## Screening films that contain cobalt for a prescribed density of states near the Fermi level

The question to be answered is which of 13 films that contain cobalt has a density of states near the Fermi level of 1.174 states/eV per atom, within 0.030 states/eV per atom. The density of states near the Fermi level is calculated for one candidate at a time with PBEsol in VASP.

The table below lists the mean nearest-neighbour distance of the candidates, taken from earlier calculations.

| candidate | crystal structure | film | mean nearest-neighbour distance (Å) |
|---|---|---|---|
| HfCoNiSi2(010) | C2/m | 3.7 Å | 2.28 |
| CoPd(11-20) | R-3m | 7.9 Å | 2.47 |
| CoNiRu(11-20) | P3m1 | 6.4 Å | 2.39 |
| Al3CoCu(11-20) | P3m1 | 4.0 Å | 2.39 |
| CoB4(010) | Pnnm | 5.3 Å | 1.74 |
| CdCoIrSi(110) | P4mm | 6.0 Å | 2.45 |
| FeCoPd(0001) | – | 12 Å, Pd at the surface | 2.45 |
| Co2NiPt3(100) | C2/m | 13.1 Å | 2.56 |
| CoCu3(111) | Cu3Au type | 8.2 Å | 2.48 |
| AlCoCuIr(110) | – | 8 Å, Co at the surface | 2.47 |
| CoNi2Si6(11-20) | P-3m1 | 5.7 Å | 2.30 |
| CoPt(001) | C2/m | 4.4 Å | 2.50 |
| CoNiSi2(110) | Pmm2 | 8.6 Å | 2.29 |

Earlier results for films that contain cobalt show that those with a larger mean nearest-neighbour distance mostly have a higher density of states near the Fermi level. This is used to guide the choice of the next candidate. The search is begun with FeCoPd(0001), for which 0.886 states/eV per atom is obtained. A value below the target calls for a crystal with a larger mean nearest-neighbour distance. The choice falls on Co2NiPt3(100) (2.56 Å), which yields 1.248 states/eV per atom. A straight line through the last two results puts the target at a mean nearest-neighbour distance of about 2.54 Å. Of the remaining candidates, CoPt(001) comes nearest (2.50 Å), and it gives 1.196 states/eV per atom. The crystal sought has thus been found, after three runs.